**Screening crystals of space group P3m1 for a given elastic constant C11**

The task is to find, among 12 crystals of space group P3m1, a crystal with an elastic constant C11 of 402 GPa, within 10 GPa. We calculate the elastic constant C11 for one candidate after another, with PBE in VASP.

For reference, we list the volume per atom of each candidate. These values come from earlier calculations.

```
candidate,volume per atom (Å³)
Zn2Cd4TeS5,25.6
Cd4TeSeS2,29.4
InBPN,14.1
YScGaN3,12.0
AlBPN,11.6
MgHgO2,15.0
MgZnCdS3,23.1
LaYO3,15.2
GaBPN,12.0
Al3SbP2,23.7
TiSi3C4,11.2
AlCoAg,14.5
```

For crystals of space group P3m1, earlier results suggest a simple trend: the volume per atom and the elastic constant C11 tend to move in opposite directions, so a larger volume per atom mostly means a lower elastic constant C11. We let this trend guide the search.

Our starting candidate is LaYO3. Its elastic constant C11 turns out to be 206 GPa. The result is below the target. We therefore choose a candidate with a smaller volume per atom, namely TiSi3C4 at 11.2 Å³, and obtain 403 GPa. This is close enough to the target, so we have found the crystal in question.